Finding the pressure that gives Cu (fcc) a chosen density

We seek the pressure at which Cu (fcc) has a density of 9.32 g/cm³, to within 0.04 g/cm³, and we use PBEsol in VASP to find it. The calculations cover only the settings 0, 4, 8 and 16 GPa.

The search opens with a run at 4 GPa. It yields 9.52 g/cm³.

So far the value is too high. Given that pressure raises the density, the search turns to 0 GPa, where the calculation yields 9.30 g/cm³. After two runs, the setting 0 GPa yields 9.30 g/cm³ and so meets the target.